Crystals of space group Cm selected by band gap

Which of 9 crystals of space group Cm has a band gap of 0.7 eV, to within 0.1 eV? The band gap is obtained candidate by candidate from PBEsol+D3(BJ) calculations in GPAW. The crystal structures were relaxed beforehand with r2SCAN+D3(BJ). The following table gives the known mean atomic mass of every candidate.

```
candidate    mean atomic mass (u)
Ga3InSe4                       80
GaB4As2N3                      30
In2SeS                         85
Bi3SbTe5S                     142
GaIn3Te2SeS                    98
BiSbSe3                       114
Ga4Te2SeS                      81
BiSbS3                         85
BiSbTe3                       143
```

Earlier calculations on crystals of space group Cm indicate that mean atomic mass and band gap mostly move in opposite directions: a higher mean atomic mass usually accompanies a smaller band gap. The candidates are chosen accordingly.

BiSbSe3 is taken first and gives 0.1 eV. Since the result is too low, GaB4As2N3 is chosen next for its lower mean atomic mass (30 u). Its calculation yields 0.6 eV. The result matches the target of 0.7 eV within the tolerance, so this is the crystal that was looked for.